The task is to pick, from 9 crystals of space group R3m that contain sulfur, a crystal with a band gap of 0.31 eV within 0.05 eV. We calculate the band gap with AM05 in VASP, one candidate at a time.

Earlier calculations give the mean nearest-neighbour distance for every candidate, as listed in the following table.

```
candidate  mean nearest-neighbour distance (Å)
CdZnS2                                  2.3786
Pb7Se3S4                                2.9846
VCu3SeS3                                2.2405
GaTlSeS                                 2.6858
Al4CdAs4S                               2.4354
InTlSeS                                 2.8194
InAgSeS                                 2.7101
GeS                                     2.5440
VCu3Se3S                                2.2740
```

The choice is guided by a trend seen in earlier results for crystals of space group R3m that contain sulfur: a larger mean nearest-neighbour distance mostly comes with a smaller band gap.

A first calculation for InTlSeS yields a band gap of 0.18 eV.

This is too low, so we turn to a crystal with a smaller mean nearest-neighbour distance: InAgSeS, with 2.7101 Å. It gives 0.00 eV.

The result for InAgSeS moved away from the target, against the rule of thumb, so the mean nearest-neighbour distance is evidently not all that matters. Being below the target, this points to a smaller mean nearest-neighbour distance, so we try GeS at 2.5440 Å. It yields 0.30 eV.

This is the crystal that was sought, so the search ends here.